Target: a density of 4.16 g/cm³ for TiO2 (Pbca), within 0.01 g/cm³. Calculations with rigid-ion Morse in LAMMPS 22 Jul 2025 search over biaxial strain in the (001) plane. The search is limited to runs at -1.2, 0, +1.2 and +2.4 %.

The search starts at 0 % and gets 4.09 g/cm³. It is known that stretching a crystal usually lowers its density. With the current value too low, the next setting is -1.2 %, giving 4.15 g/cm³. The result lies within tolerance, and the search is complete after two runs.